At which biaxial strain in the (11-20) plane does the band gap of GeSiC2 (R3m) come to 0.945 eV, within 0.007 eV? Calculations with HSE06@PBE, run in GPAW, are used to settle this. Structural relaxation was carried out earlier with PBEsol, and the relaxed structures served as input for these calculations. The available settings are -3.6, -2.4, -1.2 and 0 %, and runs at any other setting are not possible.

A first calculation at 0 % yields 1.051 eV. With the starting setting at the edge of what is available and its result above the target, the search can only proceed in one direction. It moves to −1.2 %, where the calculation returns 0.990 eV. Following a straight line through the previous two runs, the target should lie near −2.1 %. The nearest setting that can be used is −2.4 %, and it yields 0.943 eV. This result lies within the tolerance around the target of 0.945 eV, so the search stops here after three runs.